At which pressure does the density of CdPbS2 (P3m1) reach 5.53 g/cm³, within 0.03 g/cm³? Calculations with PBE in VASP 6.6.1 answer this. Runs are possible only at the following settings: 0, 1.5, 3 and 4.5 GPa.

The first run, at 0 GPa, gives 5.18 g/cm³. So far the result is too low, and because pressure raises the density, the search moves to 3 GPa: 5.55 g/cm³.

This meets the target within the tolerance. The search ends after two runs. Exactly 5.53 g/cm³ lies at about 2.84 GPa, by interpolation between runs.